**Ba2ZrSnO6 (P4/mmm): finding the biaxial strain in the (110) plane that gives the wanted density**

Goal: a density of 6.65 g/cm³ for Ba2ZrSnO6 (P4/mmm), within 0.02 g/cm³, by adjusting the biaxial strain in the (110) plane. Calculations: rigid-ion Morse, LAMMPS 22 Jul 2025. I have 0, +1.2, +2.4 and +3.6 % to choose from when setting up runs, and nothing in between.

First run: 0 %, result 6.69 g/cm³. The result so far is too high. Since stretching a crystal usually lowers its density, I moved to +1.2 %, which gives 6.58 g/cm³. The two neighbouring settings 0 % and +1.2 % enclose the target of 6.65 g/cm³, but both results miss it by more than the tolerance. The best I have is 0 %, which gives 6.69 g/cm³. By linear interpolation, the target would sit at about +0.4 %.